The task is to find the biaxial strain in the (0001) plane that brings the mean nearest-neighbour distance of Si2Ge3Pb (P3m1) to 2.489 Å within 0.001 Å. I use PBE in CP2K for each run. I can only carry out calculations at 0, +0.75, +1.5 and +2.25 % and at no other setting.

I start at +2.25 %, which gives 2.493 Å. The result is too high. I know that stretching a crystal usually moves its atoms apart, so the next setting is +0.75 %. It gives 2.486 Å.

A linear estimate from the last two runs puts the target at about +1.39 %. I use the nearest setting, +1.5 %, and obtain 2.489 Å. The result lies within the tolerance, and I end the search.

For reference, here are all the runs described above, in the order they were carried out.

```
strain (%)	mean nearest-neighbour distance (Å)
2.25	2.493
0.75	2.486
1.5	2.489
```